# Comparing crystals that contain gallium against a target minimum direct gap

Among 8 crystals that contain gallium, we look for one with a minimum direct gap of 1.90 eV, within 0.05 eV, calculating each candidate separately with LDA in CP2K. The table lists the mean nearest-neighbour distance of each candidate, taken from earlier calculations.

| candidate | mean nearest-neighbour distance (Å) |
|---|---|
| Y6ScGaN8 (C2/m) | 2.317 |
| YAl2Ga2InAs6 (Cm) | 2.469 |
| GaAgO2 (R-3m) | 2.006 |
| Al2GaSbP2 (P3m1) | 2.390 |
| ScGaN2 (Pmc2_1) | 1.967 |
| Ga3AlAs4 (Cm) | 2.431 |
| Ga5AsP4 (Imm2) | 2.346 |
| Ga6AsP5 (C222) | 2.347 |

The choice here is guided by earlier results for crystals that contain gallium: a larger mean nearest-neighbour distance mostly comes with a smaller minimum direct gap.

The first candidate is Ga3AlAs4, and its minimum direct gap comes out as 0.63 eV. Too low. A smaller mean nearest-neighbour distance should help, so GaAgO2 (2.006 Å) comes next and yields 1.88 eV. That matches the target of 1.90 eV, so this is the crystal that was sought.